## Crystals that contain gallium: selection by band gap

Search among 14 crystals that contain gallium for a band gap of 1.7 eV (tolerance 0.1 eV). Each candidate run separately, AM05 in SIESTA.

Earlier calculations give the following volume per atom for the candidates.

| candidate | volume per atom (Å³) |
|---|---|
| Al2GaInSb4 (P-4m2) | 30.9 |
| AlGa3Sb3P (Cm) | 26.9 |
| AlGaCu2O4 (P-3m1) | 10.5 |
| GaBN2 (P-4m2) | 8.4 |
| Al3GaH12 (R-3m) | 12.1 |
| Mg4GaInAg2S8 (Amm2) | 23.1 |
| Al3GaO6 (Cm) | 9.8 |
| Al2GaInTe4 (I222) | 28.4 |
| GaAlAs2 (P-4m2) | 23.2 |
| AlGaInSb3 (P3m1) | 31.3 |
| Al2Ga3As2N3 (R3m) | 15.4 |
| Ga4Pb (P4/nbm) | 21.8 |
| GaInAsP (Pmm2) | 24.4 |
| Mg2GaAgTe4 (I-42m) | 32.2 |

For crystals that contain gallium, earlier results give a trend: where the volume per atom is larger, the band gap is mostly smaller. The choice of candidates follows this.

The first candidate, GaAlAs2, gives 1.1 eV. To bring the result up, Ga4Pb is calculated next, with a smaller volume per atom of 21.8 Å³. It gives 0.0 eV. Away from the target with Ga4Pb, contrary to what volume per atom suggested. Continuing the search. To bring the result up, Al3GaO6 is calculated next, with a smaller volume per atom of 9.8 Å³. It gives 3.6 eV. A line through the last two points gives volume per atom near 16.1 Å³. Al2Ga3As2N3, at 15.4 Å³, is nearest. Result 0.0 eV. From the last two results, linearly, target at volume per atom ≈ 12.8 Å³. Al3GaH12 comes closest with 12.1 Å³ and gives 1.7 eV. Accepted as the crystal looked for. Total: five runs.